The task is to find the biaxial strain in the (111) plane at which NbC (rock salt) has a mean nearest-neighbour distance of 2.2469 Å. A deviation of 0.0010 Å is allowed. Each run is a calculation with AM05, done in VASP. The runs can be done at -0.8, 0, +0.8 and +1.6 %. No other settings are possible.

At 0 %, the first calculation gives 2.2321 Å. We have a value that is too low. It is known that stretching a crystal usually moves its atoms apart. This points to +0.8 % as the next setting. That run gives 2.2393 Å. A straight line through the last two runs reaches the target at about +1.64 %. The nearest setting available is +1.6 %. It gives 2.2469 Å. This is within the tolerance, so the search ends.